Task: find which of 8 crystals of three elements has an entropy at 298 K of 36 J/(K·mol of atoms), within 1 J/(K·mol of atoms). The entropy at 298 K is calculated for one candidate at a time with PET-OMAD-S in UPET.

The table lists the volume per atom for each candidate, taken from earlier calculations.

| candidate | structure | volume per atom (Å³) |
|---|---|---|
| K4TeSe | P4/mmm | 40.312 |
| Mg8Ge3Pb | Pm-3m | 22.653 |
| Be4Te3S | P-43m | 19.968 |
| Al4NiOs3 | Im-3m | 13.068 |
| TiSi3C4 | P3m1 | 10.991 |
| Sc3Ag2Ir | P-3m1 | 18.009 |
| Mg2CdS3 | I-4m2 | 23.239 |
| AlIn3P4 | P-4m2 | 24.044 |

In earlier results on crystals of three elements, volumes per atom and entropies at 298 K mostly rise together, a larger volume per atom going with a higher entropy at 298 K. The search relies on this.

First, TiSi3C4 is calculated. Its entropy at 298 K is 11 J/(K·mol of atoms). This is too low, so the next candidate has a larger volume per atom: K4TeSe, with 40.312 Å³. It gives 47 J/(K·mol of atoms). Too high. A candidate with a smaller volume per atom is next, AlIn3P4 (24.044 Å³), which gives 30 J/(K·mol of atoms). The search ended without a match. Based on the results so far and the search rule, the wanted crystal should have a volume per atom between 24.044 Å³ and 40.312 Å³, but no untried candidate falls in that range. The closest result was that of AlIn3P4, at 30 J/(K·mol of atoms).